Task: find the strain along [0001] under uniaxial stress at which the volume per atom of Si3Ge3N8 (R3) reaches 10.33 Å³, within 0.02 Å³. Calculations with PBEsol in VASP answer this. Permitted settings for the runs are -3, -1.5, 0, +1.5 and +3 %. Intermediate values are not available.

At 0 %, the result is 10.43 Å³.
Stretching a crystal usually gives it more volume. As the value is too high, -3 % is the next setting to try. It gives 10.24 Å³.
A linear estimate from the last two runs puts the target at about -1.6 %. The run at -1.5 %, the closest setting, gives 10.33 Å³.
This is close enough to 10.33 Å³. The search is complete.